**The share of Cu replaced by Ag that gives Cu2O (Pn-3m) a chosen band gap**

This entry records a search for the share of Cu replaced by Ag at which Cu2O (Pn-3m) attains a band gap of 1.794 eV to within 0.040 eV, using HSE06 in the unnamed plane-wave code. The geometries are taken from an earlier relaxation carried out with PBE. Calculations for this entry are available only at 0, 25, 50, 75 and 100 %.

At 50 %, the starting point, the calculation yields 1.487 eV. That falls short of the target, but one run alone does not reveal the direction to take. A second run at 100 % yields 1.095 eV. A straight line through the last two runs reaches the target at about 11 %. The nearest available setting is 0 %, which gives 1.921 eV. A linear estimate from the last two results puts the target near 15 %, so the next run is at 25 %, the closest setting available, and gives 1.810 eV. This result lies within the tolerance, and the search ends.